**Adjusting pressure to reach a target volume per atom for Cd3SnTe2S2 (P4/mmm)**

Using UPET with PET-OMat-S, we determined which pressure brings the volume per atom of Cd3SnTe2S2 (P4/mmm) to 25.682 Å³, allowing a deviation of 0.050 Å³. Runs are available at 0, 0.5, 1 and 2 GPa and at no other settings.

At 0.5 GPa, the calculated value is 25.933 Å³.

The current value is too high. As pressure lowers the volume per atom, the appropriate next setting is 1 GPa, and this yields 25.692 Å³.

This lies within the tolerance, and the search ends here.